**The strain along [001] under uniaxial stress at which MgPbO2 (P4/nmm) reaches the wanted transverse strain**

For MgPbO2 (P4/nmm), we want a transverse strain of 0.03 % (within 0.01 %) and ask which strain along [001] under uniaxial stress gives it. Calculations with PBEsol in VASP were used to find out. Only the settings -1.6, -0.8, +0.8 and +1.6 % were possible for the runs.

The run at -1.6 % comes out at 0.07 %. So far the value is too high. We know that a crystal that is stretched in one direction usually shrinks across it, so the next step was +0.8 %, which gave -0.03 %. A straight line through the last two runs reaches the target at about -0.64 %. The nearest setting we can use is -0.8 %, and it gives 0.03 %. We stopped here, since this result is within the tolerance. In total the search took three runs.